Which of these 11 crystals of space group C2/m has a Fermi velocity of 3.0 ×10⁵ m/s, give or take 0.3 ×10⁵ m/s? One candidate at a time, PBE calculations in GPAW 26.7.0 answer that.

Earlier calculations give the volume per atom of every candidate, listed below.

| candidate | volume per atom (Å³) |
|---|---|
| Co3Cu | 11.2 |
| FeNi2Pt | 12.6 |
| Al3Ag | 16.9 |
| MgZn | 18.2 |
| AuSbS2 | 22.1 |
| GaIn | 23.6 |
| FeNi | 11.4 |
| AlAg | 17.0 |
| InCuTe2 | 25.2 |
| CoNi2Pt | 12.3 |
| CuInS2 | 18.3 |

Earlier results for crystals of space group C2/m show that those with a larger volume per atom mostly have a higher Fermi velocity, which helps guide the choice.

1. The first candidate is CuInS2, and its Fermi velocity comes out as 3.8 ×10⁵ m/s.
2. That is too high, so a crystal with a smaller volume per atom comes next: AlAg, whose volume per atom is 17.0 Å³. It gives 9.3 ×10⁵ m/s.
3. That moved away from the target for AlAg, so the rule based on volume per atom clearly has limits. Since the result is above the target, I picked Co3Cu, with a smaller volume per atom of 11.2 Å³, and got 2.8 ×10⁵ m/s.

Close enough: this is the crystal that was wanted.